### Dependence of the in-plane stress of Sc7InN8 (P2/m) on the biaxial strain in the (001) plane

For Sc7InN8 (P2/m), the biaxial strain in the (001) plane is varied until the calculated in-plane stress equals 5.97 GPa within 1.00 GPa. All runs use PET-OMat-S+D3(BJ) in UPET. Calculations are available only at the settings -3, -1.5, +1.5 and +3 %.

At -3 %, the first calculation yields -15.15 GPa. At this stage the value was too low. It is known that more stretching needs more tensile stress. The search therefore turned to -1.5 %, and the result was -7.16 GPa.

The last two results, joined by a straight line, point to about +1.0 %. Since the nearest available setting is +1.5 %, the next run is made there. It gives 6.54 GPa. Since this value is within the tolerance of the target value, no further runs are needed.